## BP (rock salt): determination of the share of P replaced by N that yields a target lattice parameter a

For BP (rock salt), the share of P replaced by N is varied until the lattice parameter a comes within 0.0500 Å of 3.9936 Å, with each setting calculated in MACE at the MACE-MPA-0 level. Only the settings 0, 25, 50, 75 and 100 % are available for runs.

At 25 %, a value of 4.2458 Å is obtained in the first run. This value is above the target. Since the direction of the required change cannot be inferred from a single run, a second run is made at 50 %, which gives 4.1045 Å.

A linear estimate places the target at about 70 %. Since 75 % is the nearest setting available, the next run is made there, with a result of 3.8787 Å. A setting within the tolerance is not found. The results for the adjacent settings 50 % and 75 % lie on either side of the target of 3.9936 Å, each outside the tolerance. Of the two, 50 % is closer, at 4.1045 Å. The target is estimated to be reached at about 62 % by a straight line between them.